### Search for a given surface energy among films that contain manganese

Among 12 films that contain manganese, one is sought whose surface energy equals 4.1 J/m², to within 0.1 J/m². Candidates are calculated one after another with PBEsol, using GPAW 26.7.0.

For each candidate the mean nearest-neighbour distance is known from prior calculations, as set out below.

<table>
<tr><th>candidate</th><th>crystal structure</th><th>film</th><th>mean nearest-neighbour distance (Å)</th></tr>
<tr><td>MnBi(10-10)</td><td>NiAs type</td><td>11.0 Å</td><td>2.7670</td></tr>
<tr><td>RbMnSb(100)</td><td>P4/nmm</td><td>9.2 Å</td><td>2.8995</td></tr>
<tr><td>Mn2B(100)</td><td>I4/mcm</td><td>5.0 Å</td><td>2.0882</td></tr>
<tr><td>MnNiTe2(10-10)</td><td>P-3m1</td><td>13.9 Å</td><td>2.6115</td></tr>
<tr><td>Mn2CuSn(100)</td><td>Ama2</td><td>4.3 Å</td><td>2.5882</td></tr>
<tr><td>MnFeGe2(100)</td><td>P2_1</td><td>4.6 Å</td><td>2.4133</td></tr>
<tr><td>CsMnP(100)</td><td>P4/nmm</td><td>7.6 Å</td><td>2.6230</td></tr>
<tr><td>MnP(001)</td><td>Pnma</td><td>11.6 Å</td><td>2.2540</td></tr>
<tr><td>MnCdCoSi(110)</td><td>P4mm</td><td>3.9 Å</td><td>2.4442</td></tr>
<tr><td>MnNi(110)</td><td>CsCl type</td><td>4.1 Å</td><td>2.4112</td></tr>
<tr><td>MnCdTe2(11-20)</td><td>P-3m1</td><td>6.2 Å</td><td>2.7158</td></tr>
<tr><td>MnCdTeSe(11-20)</td><td>R3m</td><td>4.4 Å</td><td>2.5338</td></tr>
</table>

Among films that contain manganese, previous calculations indicate that a larger mean nearest-neighbour distance generally accompanies a lower surface energy. The search is directed accordingly.

The search begins with MnFeGe2(100), for which the calculation gives 1.5 J/m². As the result is too low, Mn2B(100) is chosen next, its mean nearest-neighbour distance of 2.0882 Å being smaller. It produces 4.1 J/m². The value lies within the tolerance of the target, and the crystal sought has been identified after two runs.